To find the pressure at which Sr3Hf2SnO9 (P4/mmm) has a density of 7.312 g/cm³ (within 0.010 g/cm³), I did a series of r2SCAN runs with VASP. Bear in mind that the only settings available for runs are 0, 2.5, 5 and 7.5 GPa.

The first run, at 0 GPa, gave 7.123 g/cm³. So far the value had come out too low. As pressure raises the density, the sensible next step was 5 GPa, and that run gave 7.317 g/cm³. That falls within the tolerance, so no further runs were needed.